The question here is which of 10 crystals of space group P3m1 that contain carbon has a density of 3.68 g/cm³, within 0.20 g/cm³. We calculate the density one candidate at a time, with SevenNet-l3i5 in SevenNet.

Each candidate's mean atomic mass is available from the outset and is listed below.

<table>
<tr><th>candidate</th><th>mean atomic mass (u)</th></tr>
<tr><td>SiSnC2</td><td>42.70</td></tr>
<tr><td>TiTa2Nb5C4</td><td>76.86</td></tr>
<tr><td>VInC2</td><td>47.45</td></tr>
<tr><td>NbVC</td><td>51.95</td></tr>
<tr><td>NbMoSi3C5</td><td>33.32</td></tr>
<tr><td>ZrSi7C8</td><td>23.99</td></tr>
<tr><td>TaSnPbC</td><td>129.72</td></tr>
<tr><td>HfTiC2</td><td>62.59</td></tr>
<tr><td>Ti2TaMoCN3</td><td>53.33</td></tr>
<tr><td>Si2Ge2SnC</td><td>55.36</td></tr>
</table>

For crystals of space group P3m1 that contain carbon, earlier calculations suggest that mean atomic mass and density tend to rise together. The choice of the next candidate follows this trend.

Our first calculation is for VInC2, with a result of 5.74 g/cm³. Too high, so we pick a candidate with a lower mean atomic mass. ZrSi7C8 has 23.99 u and gives 3.55 g/cm³. This crystal meets the target within the tolerance. The search took two runs in total.